## Determination of the biaxial strain in the (001) plane at which KSc3VP4 (P-43m) attains a specified in-plane stress

The aim is an in-plane stress of 0.6 GPa (tolerance 0.1 GPa) for KSc3VP4 (P-43m), to be reached by adjusting the biaxial strain in the (001) plane. All runs are carried out with GPAW at the LDA level. Calculations are available only at the settings -2.4, -1.2, +1.2 and +2.4 %.

A first calculation is made at -1.2 %, with the result -0.7 GPa.

So far the value is too low. It is known that more stretching needs more tensile stress, and the search is therefore moved to +2.4 %, where 1.3 GPa results.

The last two runs, joined by a straight line, put the target at roughly +1.1 %. The run is made at +1.2 %, the nearest available setting, and gives 0.7 GPa.

The result agrees with the target, 0.6 GPa, to within the tolerance. The search is therefore stopped.